Tuning the change in volume per atom of ZnS (zinc blende) by pressure

At which pressure does ZnS (zinc blende) have a change in volume per atom of −6.80 %, within 0.20 %? We answer this question with Stillinger-Weber calculations in LAMMPS. For this question, the available settings are 2.5, 5, 7.5 and 10 GPa, and we cannot compute any values in between.

The search starts at 5 GPa, where the result is −4.41 %. We are above the target but cannot yet tell which way to go, so we run at 2.5 GPa as well. This gives −2.60 %. The last two runs suggest, by a straight line, that the target lies at about 8.3 GPa. We therefore run at 7.5 GPa, the closest available choice, and get −5.80 %. We fit a straight line to the last two runs and find the target at roughly 9.1 GPa. Running at 10 GPa, the nearest available setting, gives −6.92 %. The result falls within the tolerance, so no further run is needed.